This part of the report searches for the pressure that gives YTlAu2 (Heusler) a lattice parameter a of 7.055 Å, within 0.004 Å, based on calculations with PET-OMat-S in UPET. Only the settings 0, 0.5, 1 and 1.5 GPa were available for the runs.

Starting at 0 GPa, the calculation returns 7.102 Å.
It is known that pressure usually shortens the lattice parameters. As the current value was too high, this pointed towards 1 GPa, and that run returned 7.065 Å.
A straight line through the last two runs reaches the target at about 1.27 GPa, so the next run was made at the nearest available setting, 1.5 GPa, which gives 7.047 Å.
Neither 1 GPa nor 1.5 GPa meets the tolerance, although the target of 7.055 Å lies between their results and the two settings are neighbours. The closest result is 7.047 Å, from 1.5 GPa. Drawing a straight line between both results gives about 1.28 GPa for the target.